Using PET-OMAD-S in UPET, we compute the entropy at 298 K of 11 crystals that contain niobium one by one until a candidate reaches 13.2 J/(K·mol of atoms) within 0.9 J/(K·mol of atoms).

All candidates come with a known mean atomic mass, given in the following table.

```json
[
  {"candidate": "HfNb3B8", "structure": "P6/mmm", "mean atomic mass (u)": 45.3},
  {"candidate": "NbWSi4", "structure": "P4/mmm", "mean atomic mass (u)": 64.8},
  {"candidate": "NbAl3", "structure": "I4/mmm", "mean atomic mass (u)": 43.5},
  {"candidate": "TaNbIr6", "structure": "Fm-3m", "mean atomic mass (u)": 178.4},
  {"candidate": "Nb6IrSn", "structure": "Pm-3", "mean atomic mass (u)": 108.5},
  {"candidate": "NbV3Fe4Sb4", "structure": "P-43m", "mean atomic mass (u)": 79.7},
  {"candidate": "Nb2BAs", "structure": "P6_3/mmc", "mean atomic mass (u)": 67.9},
  {"candidate": "NbP", "structure": "WC type", "mean atomic mass (u)": 61.9},
  {"candidate": "NbVN2", "structure": "P-6m2", "mean atomic mass (u)": 43.0},
  {"candidate": "NaLiNb2O6", "structure": "R3", "mean atomic mass (u)": 31.2},
  {"candidate": "Nb7Au", "structure": "Im-3m", "mean atomic mass (u)": 105.9}
]
```

Earlier results for crystals that contain niobium show that those with a higher mean atomic mass mostly have a higher entropy at 298 K, and this guides the choice of candidates. For Nb6IrSn, the first candidate, the calculation gives 36.1 J/(K·mol of atoms). The value exceeds the target. We therefore choose NbVN2, whose mean atomic mass is lower at 43.0 u, and obtain 13.6 J/(K·mol of atoms). The crystal thus meets the target of 13.2 J/(K·mol of atoms), and no further candidate is needed.